# Finding the share of P replaced by C that gives MoP (WC type) a chosen longitudinal speed of sound

For MoP (WC type), the longitudinal speed of sound is to reach 8.19 km/s, within 0.07 km/s. The share of P replaced by C needed for this is found with r2SCAN calculations in VASP 6.6.1. The available runs are limited to 0, 33.3, 66.7 and 100 %.

A first run is made at 100 %. The result is 9.00 km/s. Too high a result at the end of the range leaves only one direction open. The first run gave such a result. The next run therefore uses 33.3 %. It yields 7.69 km/s.

By a linear estimate from the last two runs, the target lies at about 59 %. The next run is at 66.7 %, the closest setting. It gives 8.20 km/s. This is within the tolerance. The search ends here.

The table that follows summarises the runs. Their order is the order of calculation.

| share replaced (%) | longitudinal speed of sound (km/s) |
|---|---|
| 100 | 9.00 |
| 33.3 | 7.69 |
| 66.7 | 8.20 |